Goal: an electron affinity of 1.9 eV, within 0.1 eV. Candidates: 8 films with (110) faces that contain selenium. Method: HSE06@PBE in GPAW, one candidate per run. The structures used here come from an earlier relaxation with r2SCAN. Each candidate's band gap has been calculated before. The values are listed below.

| candidate | crystal structure | film | band gap (eV) |
|---|---|---|---|
| Na2Se(110) | antifluorite | 14.5 Å | 2.85 |
| Li2Se(110) | antifluorite | 4.3 Å | 3.98 |
| Cd2TeSe(110) | Pmn2_1 | 8.0 Å | 1.73 |
| SnSeS(110) | Imma | 5.3 Å | 1.86 |
| MgSe(110) | zinc blende | 6.3 Å | 3.51 |
| Pb7SeS6(110) | C2/m | 8.3 Å | 1.77 |
| SrMgSe2(110) | P4/mmm | 14.8 Å | 1.84 |
| Pb2TeSe(110) | P4mm | 12.7 Å | 1.22 |

Earlier results for films with (110) faces that contain selenium give a useful rule. A larger band gap mostly comes with a smaller electron affinity. So the band gap guides the choice.

The search begins with MgSe(110), which gives 3.0 eV. This is too high. So the next crystal should have a larger band gap. We take Li2Se(110), with band gap 3.98 eV. It gives 1.8 eV. So this is the crystal we were looking for.